## Maximum zone-centre phonon frequency without LO shift of BAs (zinc blende) as a function of biaxial strain in the (001) plane, and where it meets the target

The task was to find, by calculation with PBE in Quantum ESPRESSO 7.5, the biaxial strain in the (001) plane at which BAs (zinc blende) has a maximum zone-centre phonon frequency without LO shift of 696.64 cm⁻¹ within 1.00 cm⁻¹. Keep in mind that we can run it at -2.4, -1.6, -0.8 and 0 %, and at no other setting.

I started at 0 %, which gave 679.64 cm⁻¹. The first run was at one end of the available settings, and its result came out too low. That leaves only the settings on one side, so the next run used −0.8 %, which gives 688.32 cm⁻¹. The linear estimate from the two latest runs is about −1.57 %. At −1.6 %, the nearest setting available, the result was 696.69 cm⁻¹. This result is close enough to 696.64 cm⁻¹, so no further runs are needed. The search took three runs in total.

For reference, this is the full list of runs, in the same order as they were carried out.

```json
[
  {"strain (%)": 0, "max. phonon at Γ, no LO shift (cm⁻¹)": 679.64},
  {"strain (%)": -0.8, "max. phonon at Γ, no LO shift (cm⁻¹)": 688.32},
  {"strain (%)": -1.6, "max. phonon at Γ, no LO shift (cm⁻¹)": 696.69}
]
```